**Searching crystals of space group P6_3/mmc that contain fluorine for a chosen volume per atom**

We are looking for a crystal with a volume per atom of 17.41 Å³, within 0.10 Å³, among 10 crystals of space group P6_3/mmc that contain fluorine. The volume per atom of each candidate is calculated with PBE+U in VASP, one by one. What we already know is the mean atomic mass of each crystal:

```
candidate   mean atomic mass (u)
Cs3FeNi2F9                 49.53
Cs3MnFe2F9                 49.09
Rb3MnZn2F9                 40.87
RbK2Mn3F9                  33.30
Cs2KCo2F9                  42.41
Rb3V2F9                    37.80
K3FeNi2F9                  30.77
K3FeCo2F9                  30.80
Rb3FeNi2F9                 40.04
CsRb2Cr2F9                 41.34
```

For crystals of space group P6_3/mmc that contain fluorine, earlier results show that mean atomic mass and volume per atom tend to rise together: a higher mean atomic mass mostly means a larger volume per atom. We use this to pick the next candidate.

Our first calculation, for CsRb2Cr2F9, gives 18.33 Å³.

The result is above the target, so we turn to a crystal with a lower mean atomic mass, namely Rb3V2F9 (37.80 u), which gives 17.78 Å³.

The last two results, joined by a straight line, reach the target at a mean atomic mass of about 35.42 u. Among the remaining crystals, RbK2Mn3F9 is nearest with 33.30 u, giving 16.29 Å³.

Here the search runs out of options. The results and the rule behind the search agree that the mean atomic mass should lie between 33.30 u and 37.80 u, and no candidate we have not yet tried comes within those bounds. For comparison, Rb3V2F9 got closest, at 17.78 Å³.